The biaxial strain in the (001) plane at which the minimum direct gap of AlGa3AsP3 (Cm) reaches 1.54 eV within 0.02 eV is sought. It is determined by r2SCAN calculations with GPAW. All structures had been relaxed with PBE before the values were calculated. Only 0, +1, +2 and +3 % are supported as settings for new runs.

The first run, at 0 %, gives 1.76 eV.

A result above the target was obtained at the very first setting, which lay at one end of the range. Only one direction was therefore left open, and +2 % was run next, giving 1.55 eV. The search ends at +2 %, where 1.55 eV is obtained, meeting the target of 1.54 eV after two runs.